Determination of the biaxial strain in the (0001) plane that yields a prescribed mean nearest-neighbour distance in Sr2IBrCl2 (R3m)

At which biaxial strain in the (0001) plane does the mean nearest-neighbour distance of Sr2IBrCl2 (R3m) come to 3.071 Å, within 0.002 Å? This is determined below with PBE in GPAW 26.7.0. The settings considered here are restricted to 0, +1.2, +2.4 and +3.6 %.

At 0 %, a value of 3.054 Å is obtained. It is known that stretching a crystal usually moves its atoms apart. With the current value too low, the calculation was therefore repeated at +1.2 %, which yielded 3.071 Å. The result is therefore sufficiently close to the target of 3.071 Å, and no further runs were needed.